**Which pressure gives PI3 (R-3) the wanted effective electron mass**

For PI3 (R-3), we look for the pressure at which the effective electron mass equals 0.793 mₑ to within 0.020 mₑ. Each run uses GLLB-SC in GPAW. Before these calculations, all structures were relaxed with a different method, r2SCAN+D3(BJ). Only the settings 0, 2, 4 and 8 GPa can be computed, and the search is restricted to them.

We start at 4 GPa and obtain 0.391 mₑ. This is too low, and one run does not show which way to go. A second run at 8 GPa gives 0.292 mₑ. The last step went the wrong way, so the next run is at 0 GPa, on the other side. It gives 0.786 mₑ. That meets the target of 0.793 mₑ within the tolerance. The search ends after three runs.